### Locating a target minimum direct gap within crystals of four elements

The minimum direct gap of 13 crystals of four elements is computed candidate by candidate at the rev-vdW-DF2 level in CP2K until a value of 3.47 eV within 0.10 eV is obtained. For each candidate, the volume per atom obtained in earlier calculations is summarised in the table below.

```
candidate,structure,volume per atom (Å³)
Al3InP3N,Pmm2,18.777
AlIn2As2P,Imm2,26.233
Ba2YNbO6,Fm-3m,15.388
GaIn3Se2S2,P3m1,27.374
PtSn2Se2S4,P-3m1,22.544
Ge3SnTe2Se2,Pm,28.151
Ba2ScNbO6,Fm-3m,14.213
Bi2Sb2Te3Se3,Cm,31.657
Cs2AlAgF6,Fm-3m,16.795
LaZrNO2,I2_12_12_1,14.241
Sc2Al2GaN5,C2/m,9.938
TaCuAg2Te4,P-42m,30.973
ScZnInO4,R3m,12.970
```

Earlier results for crystals of four elements show that a larger volume per atom mostly goes with a smaller minimum direct gap, and this trend is used to guide the choice of candidates. TaCuAg2Te4 is calculated first and gives 1.65 eV. The result lies below the target, and the next candidate is therefore Cs2AlAgF6, whose volume per atom is smaller at 16.795 Å³. A value of 3.46 eV is obtained. The target of 3.47 eV is thus met by this crystal, and no further candidates were examined.